At what biaxial strain in the (001) plane does the mean nearest-neighbour distance of ZrHfTa2NbC5 (Imm2) reach 2.235 Å, within 0.004 Å? Calculations with r2SCAN in VASP 6.6.1 answer this. The choice of setting is limited to -3, -1.5, 0, +1.5 and +3 %.

First run: 2.249 Å at 0 %.

So far the result is too high. Since stretching a crystal usually moves its atoms apart, the search moves to −1.5 %. The value there is 2.233 Å.

The result meets the target within the tolerance. No further runs are needed.